## Pressure as a control parameter for the mean nearest-neighbour distance of LiNbO3 (R-3c)

For LiNbO3 (R-3c), the pressure is sought at which the mean nearest-neighbour distance comes to 1.91 Å, with a tolerance of 0.01 Å. The runs are PBE calculations performed in Quantum ESPRESSO. The available runs are restricted to 0, 5, 10 and 20 GPa, and no intermediate settings can be computed.

A first calculation at 5 GPa gives 1.95 Å. The current value is too high. It is known that pressure usually brings the atoms closer together. The search therefore moves to 20 GPa, which yields 1.86 Å. A linear estimate from the last two runs gives about 11.7 GPa. Since 10 GPa is the nearest available setting, it is used next, yielding 1.91 Å. The target, 1.91 Å, is thus reached within the tolerance after three runs.